# Screening crystals of space group Pmmm by their density

Out of 11 crystals of space group Pmmm, we look for a crystal whose density comes to 7.232 g/cm³, allowing 0.200 g/cm³. Its density is computed candidate by candidate with PBEsol in the unnamed code.

The following table gives the known mean atomic mass of each candidate.

```
candidate    mean atomic mass (u)
Hg6Te3SeS2                 144.12
Pb6Te3SeS2                 147.42
TiNbAl12W2                  52.01
Ti3WSi2Ge2                  66.11
Ti3TaSi2Ge2                 65.75
Sn6Te3SeS2                 103.18
Ge6Te3SeS2                  80.14
Ti3VSi2Ge2                  49.50
ZrTiO4                      33.85
CuAuPd4Sn2                 115.45
Ti3NbSi2Ge2                 54.74
```

Earlier results for crystals of space group Pmmm show that those with a higher mean atomic mass mostly have a higher density as well. This trend guides the choice of which candidate to try next.

We start with CuAuPd4Sn2, for which the calculation gives 12.107 g/cm³. That result is too high, so a crystal with a lower mean atomic mass comes next: ZrTiO4, whose mean atomic mass is 33.85 u. It gives 4.855 g/cm³. The linear estimate based on the two most recent results is a mean atomic mass of about 60.60 u. Ti3TaSi2Ge2 comes closest among the remaining crystals, at 65.75 u, and gives 7.190 g/cm³. With that, the search is over, since this crystal matches the target within the tolerance after three runs.